### Search over pressure for a target lattice parameter a in AlGa2Sb3 (Imm2)

We search for the pressure at which the lattice parameter a of AlGa2Sb3 (Imm2) reaches 4.2829 Å within 0.0060 Å, computing each run with PBE in VASP. Runs are possible only at 0, 1.5, 3, 4.5 and 6 GPa, and the search therefore stays within this set.

We start at 3 GPa and obtain 4.3309 Å.

So far the value is too high. We know that pressure usually shortens the lattice parameters. The next run therefore uses 4.5 GPa and returns 4.2973 Å.

The direction is right and the step too small. We run next at 6 GPa, which yields 4.2673 Å.

Between the adjacent settings 4.5 GPa and 6 GPa the result passes the target of 4.2829 Å, but neither value is close enough. The best available is 4.5 GPa, which gives 4.2973 Å. A linear estimate puts the target at about 5.2 GPa.